Calculations with rev-vdW-DF2 (VASP) are used to find the biaxial strain in the (100) plane that brings the mean nearest-neighbour distance of W4TeSe6S (Cm) to 2.517 Å, within 0.001 Å. Calculations are available only at the following settings: -2.25, -1.5, -0.75 and 0 %.

At 0 %, the initial calculation yields 2.529 Å. The current value is too high. Since stretching a crystal usually moves its atoms apart, the next run uses -0.75 % and gives 2.525 Å.

A straight line through the last two runs reaches the target at about -2.25 %. The nearest available setting, -2.25 %, gives 2.517 Å. This meets the target of 2.517 Å within tolerance, and the search stops.